Finding the share of Ga replaced by Al at which Ga5SbP4 (Imm2) reaches a target mean nearest-neighbour distance

To answer at which share of Ga replaced by Al the mean nearest-neighbour distance of Ga5SbP4 (Imm2) reaches 2.388 Å within 0.001 Å, runs with PET-MAD-S 1.6 in UPET are carried out. Only the settings 0, 20, 60, 80 and 100 % were available for the runs.

At 0 %, the first run yields 2.385 Å. Because the opening run already used the outermost setting and came out too low, the search could move in one direction only. The next run used 20 %, with the result 2.388 Å. This is within the tolerance, so the search ends here.